CsPbBr3 (cubic perovskite): setting the volume per atom by biaxial strain in the (111) plane

The task for CsPbBr3 (cubic perovskite) is to find the biaxial strain in the (111) plane that brings its volume per atom to 43.031 Å³, within 0.060 Å³, using PBE calculations in GPAW 26.7.0. Available settings for the runs: -2, -1, 0, +1 and +2 %, and no others.

First run at 0 %: 43.325 Å³. Because stretching a crystal usually gives it more volume, a value that is too high means stepping toward -1 %. Result: 43.020 Å³. Close enough to 43.031 Å³. Done after two runs.